This search targets a minimum direct gap of 6.398 eV, within 0.010 eV, for NaCl (rock salt), varying the biaxial strain in the (001) plane. All runs use HSE06@PBE in GPAW. The calculations used structures previously relaxed with PBE. Runs can be performed at -2.4, -1.2, 0, +1.2 and +2.4 %, and at no other setting.

At 0 %, the first run yields 6.298 eV. Too low so far. The direction cannot be inferred from a single run, so the next run is at +1.2 %, with a result of 6.222 eV. The linear estimate from the last two runs is about −1.6 %. The run is made at −1.2 %, the nearest available setting, and gives 6.359 eV. A straight line through the last two runs reaches the target at about −1.9 %. The nearest available setting is −2.4 %, which gives 6.427 eV. The search ends without a match. The settings −2.4 % and −1.2 % are adjacent, and their results bracket the target of 6.398 eV, yet both fall outside the tolerance. The closest result, 6.427 eV, belongs to −2.4 %. A straight line between the two results meets the target at approximately −1.9 %.